The question is at which strain along [0001] under uniaxial stress the volume per atom of MgZnO2 (P3m1) reaches 11.882 Å³, within 0.007 Å³. We answer it with rigid-ion Morse calculations in LAMMPS 22 Jul 2025. Only 0, +1.2, +2.4 and +3.6 % are possible settings for a run here.

The first run, at +2.4 %, gives 11.931 Å³. The value so far is too high. Since stretching a crystal usually gives it more volume, the next setting to try is +1.2 %, and it gives 11.887 Å³. So +1.2 % does it, giving 11.887 Å³. In total we needed two runs.